The question is which biaxial strain in its plane brings the electron affinity of PdSeO3 (single layer) to 4.41 eV, within 0.01 eV. Calculations with LDA in Quantum ESPRESSO answer it. All crystal structures come from an earlier relaxation with PBEsol. Runs are possible only at -1.5, 0, +1.5 and +3 %.

Run one is at -1.5 %. It gives 4.38 eV. The first setting lay at the edge of the range. The resulting value was too low. The search could only continue in one direction. It continued with 0 %. The value there is 4.41 eV. This meets the target of 4.41 eV within the tolerance. The search stops after two runs.